Target for WMo3Se2S6 (Cm): a volume per atom of 17.9 Å³, within 0.1 Å³. I vary the pressure and calculate each setting with PBE+D3(BJ) in VASP. Runs are possible at 0, 1.5, 3 and 6 GPa only, so I have to work with those points.

The first setting I try is 6 GPa. Result: 16.5 Å³. The value so far is too low. Since pressure lowers the volume per atom, I moved to 1.5 GPa, which gives 17.5 Å³. Drawing a straight line through the last two results, I expect the target near -0.3 GPa. I run the closest setting, 0 GPa, and get 17.9 Å³. This is close enough to 17.9 Å³, and the search ends.

All runs described above are listed below in the order I made them.

```
pressure (GPa)  volume per atom (Å³)
6                               16.5
1.5                             17.5
0                               17.9
```